### Adjusting pressure to bring Zn (hcp) to a target lattice parameter c

For Zn (hcp) I look for the pressure that brings the lattice parameter c to 4.701 Å, give or take 0.008 Å, using PBEsol in Quantum ESPRESSO. I can only run the calculations at 0, 2, 4, 6 and 8 GPa.

First run at 2 GPa: 4.718 Å. Pressure usually shortens the lattice parameters. With the current value too high, that points me to 4 GPa, and the run there gives 4.678 Å. I end the search without a match. 4.701 Å lies between the results for 2 GPa and 4 GPa, which are neighbours, yet both miss by more than the tolerance. 2 GPa comes nearest with 4.718 Å. Interpolating linearly between them, I would expect 4.701 Å at about 2.9 GPa.